We look for the share of Se replaced by S that brings the lattice parameter c of ZnCd2TeSe2 (Cm) to 10.100 Å, with a tolerance of 0.010 Å. Each run uses PBEsol in the unnamed code. For this task, you pick your runs from 0, 37.5, 62.5, 87.5 and 100 % and from nothing else.

Run one uses 100 % and returns 9.961 Å. Since the first run sits at an end of the available range and falls short of the target, the search continues on the one side that is left. The next run uses 62.5 % and gives 10.069 Å. The result approaches the target without reaching it, so 37.5 % comes next and gives 10.138 Å. None of the available settings works. The results for 37.5 % and 62.5 % enclose the target of 10.100 Å, and both lie outside the tolerance. Of the two, 62.5 % comes closest with 10.069 Å. A linear estimate places the target at about 51 %.